**Locating a specified entropy at 298 K among crystals of three elements**

Target: an entropy at 298 K of 21 J/(K·mol of atoms), within 1 J/(K·mol of atoms), among 10 crystals of three elements. Each candidate is calculated with PET-OMAD-S in UPET, one after the other. Earlier calculations provide the volume per atom for the candidates as follows.

| candidate | structure | volume per atom (Å³) |
|---|---|---|
| NbPdSi | Pnma | 14.8 |
| Hf3TiN4 | P4/mmm | 10.9 |
| ScZr3Ru4 | Im-3m | 16.6 |
| ScAl3Ir4 | Im-3m | 14.0 |
| MgGeAs2 | I-42d | 24.6 |
| HfTi2C3 | I4/mmm | 10.8 |
| CoPtO2 | R-3m | 10.1 |
| AgBiS2 | R-3m | 21.2 |
| ScCuAs2 | P4/nmm | 16.4 |
| ScAlAg2 | Heusler | 17.2 |

In crystals of three elements, the entropy at 298 K is mostly higher when the volume per atom is larger, as earlier results show. The search uses this trend to pick candidates. First calculated is ScAl3Ir4. Its entropy at 298 K comes out as 28 J/(K·mol of atoms). The result is too high, so the next candidate has a smaller volume per atom: CoPtO2, with 10.1 Å³. It gives 17 J/(K·mol of atoms). Drawing a straight line through the last two results places the target near a volume per atom of 11.5 Å³. Next is Hf3TiN4 (10.9 Å³), which gives 21 J/(K·mol of atoms). This crystal is the one that was looked for, and the search ends after three runs.